Locating a specified longitudinal speed of sound among crystals that contain oxygen

Objective: identify which of 10 crystals that contain oxygen has a longitudinal speed of sound of 5.01 km/s, within 0.10 km/s. The longitudinal speed of sound is calculated with PET-OMAD-S in UPET, one candidate at a time.

For each candidate, volume per atom is already available from earlier calculations:

```
candidate           volume per atom (Å³)
NbWO5 (Pmc2_1)                      16.5
Rh2O3 (R-3c)                        10.4
CdO (rock salt)                     13.0
W3SiO8 (Immm)                       10.1
Na8SO3 (Pm-3m)                      16.3
YScP2O8 (I-4m2)                     11.2
LiW2O6 (Fm-3m)                      12.5
BaTiO3 (R3m)                        12.8
SrCu2O2 (I4_1/amd)                  14.2
V2AlGaO8 (P-1)                       9.5
```

Among crystals that contain oxygen, volume per atom and longitudinal speed of sound mostly move in opposite directions in earlier results: a larger volume per atom goes with a lower longitudinal speed of sound. The search uses this.

1. The first candidate is V2AlGaO8, with a longitudinal speed of sound of 7.58 km/s.
2. To bring the value down, a crystal with a larger volume per atom is taken: SrCu2O2, at 14.2 Å³. Its result is 4.35 km/s.
3. Joining the last two results by a straight line gives a volume per atom of roughly 13.2 Å³ for the target. The closest candidate left is CdO, with 13.0 Å³. It gives 4.98 km/s.

This crystal satisfies the requirement, so no further candidates are checked. Total: three runs.